# Finding the biaxial strain in the (010) plane that gives LaAsP2 (C2/m) the wanted strain normal to the plane

The goal is a strain normal to the plane of 1.56 % for LaAsP2 (C2/m), within 0.30 %. We vary the biaxial strain in the (010) plane and calculate each setting with r2SCAN in VASP. We pick the answer from -3, -1.5, +1.5 and +3 %, because those are the only settings we can run.

At +1.5 %, the first calculation yields -1.26 %.
The current value is too low. Physics tells us that a crystal that is stretched in a plane usually gets thinner across it. On that basis we pick -3 % next and get 3.15 %.
The linear estimate from the last two runs points to about -1.4 %, so we run the nearest setting, -1.5 %, and get 1.51 %.
The result falls within the tolerance, and we stop after three runs.